## Matching a prescribed band gap within a set of crystals of space group R3c that contain oxygen

Which of 10 crystals of space group R3c that contain oxygen has a band gap of 3.144 eV, within 0.200 eV, is settled here by calculating the candidates one after another with r2SCAN in the unnamed plane-wave code. From earlier calculations, the formation energy is available for every candidate. These values appear in the table that follows.

<table>
<tr><th>candidate</th><th>formation energy (eV/atom)</th></tr>
<tr><td>MgRuO3</td><td>-1.8408</td></tr>
<tr><td>Ag3SbO4</td><td>-0.6393</td></tr>
<tr><td>ScCrO3</td><td>-3.1196</td></tr>
<tr><td>CaTiO3</td><td>-3.4412</td></tr>
<tr><td>GdGaO3</td><td>-2.9002</td></tr>
<tr><td>LuGaO3</td><td>-2.9223</td></tr>
<tr><td>ZnSnO3</td><td>-1.7432</td></tr>
<tr><td>ZnGeO3</td><td>-1.6902</td></tr>
<tr><td>MgTiO3</td><td>-3.2226</td></tr>
<tr><td>TiCrO3</td><td>-2.7476</td></tr>
</table>

Earlier results for crystals of space group R3c that contain oxygen show that those with a higher formation energy mostly have a smaller band gap. This guides the choice among the candidates.

First, MgRuO3 is calculated, giving a band gap of 0.000 eV. Too low a result points to a lower formation energy, and CaTiO3, at -3.4412 eV/atom, is calculated next, yielding 3.223 eV. This crystal is therefore the one that was sought.